The aim of this numerical experiment is to find the pressure at which the density of In2Ge2O7 (Fd-3m) reaches 7.039 g/cm³, within 0.007 g/cm³, using PBEsol calculations in VASP. Within the present set of calculations, the setting can take only the values 0, 1.5, 3 and 4.5 GPa, and values in between are not accessible.

A first calculation at 0 GPa gives a value of 6.944 g/cm³. As the current result is too low and pressure raises the density, the search continues on the side this indicates, with 1.5 GPa. That run gives 6.993 g/cm³. Drawing a straight line through the two most recent results, we estimate that the target is reached near 2.9 GPa. We therefore run at 3 GPa, the closest available setting, and obtain 7.040 g/cm³. The result therefore agrees with the target of 7.039 g/cm³ within the tolerance, and no further runs are needed.